A density of 6.542 g/cm³, to within 0.200 g/cm³, is wanted from among 9 crystals of space group C2/m. The density is worked out in VASP 6.6.1 with r2SCAN, one crystal at a time.

The candidates, with their known mean atomic mass:

```
candidate     mean atomic mass (u)
ZnH8Br2N4                       19
ScAlIn2N4                       45
In2Ni3Sb2                       93
ScZn2Al2InO8                    34
Ti2Ta2Nb2C3                     75
Sc2Ti2O7                        27
Zn2GePb2O8                      57
GaAuTe2                        130
CoGe                            66
```

In earlier results for crystals of space group C2/m, the density was mostly higher where the mean atomic mass was higher. This rule, limited to crystals of space group C2/m, informs the selection.

The search starts with ZnH8Br2N4, whose density comes out at 3.104 g/cm³. The result falls short. Choosing a higher mean atomic mass leads to Ti2Ta2Nb2C3 (75 u), which gives 9.153 g/cm³. That is too high, so next comes a crystal with a lower mean atomic mass: ScZn2Al2InO8, at 34 u. It gives 5.146 g/cm³. Joining the last two points with a straight line gives a mean atomic mass near 48 u. ScAlIn2N4, with 45 u, is nearest among the rest and gives 6.567 g/cm³. Having found the crystal that meets the target, the search stops after four runs.